Determination of the shear strain between [100] and [001] at which Si2GeSn (Pmm2) attains a specified mean nearest-neighbour distance

The question considered is which shear strain between [100] and [001] brings the mean nearest-neighbour distance of Si2GeSn (Pmm2) to 2.4443 Å, with a tolerance of 0.0006 Å. It is answered by PET-MAD-S 1.6 calculations in UPET. Calculations are available only at the following settings: 0, +1.5, +3 and +4.5 %.

At 0 %, the initial calculation yields 2.4526 Å. A value that is too high at the outermost setting leaves only one direction open. This was the outcome of the first run, and the search continued with +1.5 %, which gave 2.4477 Å.

From the last two points, a linear estimate puts the target at roughly +2.5 %. The nearest setting is +3 %, where the result is 2.4440 Å. The search therefore ends, having required three runs in total.